Tuning the strain normal to the plane of VWO4 (Cmmm) by biaxial strain in the (001) plane

The question is at which biaxial strain in the (001) plane the strain normal to the plane of VWO4 (Cmmm) reaches -0.714 %, within 0.200 %. I answer it with PBE calculations in CP2K. I can run the calculations only at the following settings: -2, -1, +1 and +2 %.

I start at -2 %. The result is 1.926 %.

So far the value is too high. It is known that a crystal that is stretched in a plane usually gets thinner across it. I therefore choose +1 % as the next setting and obtain -0.759 %.

The target of -0.714 % is reached at +1 %, with -0.759 %. This concludes the search after two runs.